The aim is to find, among 11 crystals of four elements, a crystal with a minimum direct gap of 0.77 eV, to within 0.10 eV. Each candidate is calculated in turn with PBE in VASP. Known mean nearest-neighbour distances from earlier calculations, one per candidate:

| candidate | structure | mean nearest-neighbour distance (Å) |
|---|---|---|
| Cd7Te2Se2S3 | Imm2 | 2.64 |
| AlGa2SbP2 | Cm | 2.43 |
| Al3InAs2P2 | Fmm2 | 2.44 |
| Mg2HfTiO6 | P4mm | 1.93 |
| Ba2LaNbSe6 | C2/m | 2.77 |
| MgZn3CdSe5 | R3m | 2.52 |
| HfTiSn2O6 | Pmm2 | 2.01 |
| Cs2InTlF6 | Fm-3m | 2.43 |
| NaAlAsI | Fmmm | 2.77 |
| Al2In5As3P4 | R3m | 2.54 |
| CsAu3PCl | P3m1 | 2.59 |

Guide for the choice: in earlier results for crystals of four elements, crystals with a larger mean nearest-neighbour distance have mostly had a smaller minimum direct gap. My first run is for Al3InAs2P2. The minimum direct gap is 1.47 eV. The result is above the target. Next is CsAu3PCl, whose mean nearest-neighbour distance is larger at 2.59 Å. It gives 0.78 eV. It matches the target of 0.77 eV, and I stop after two runs.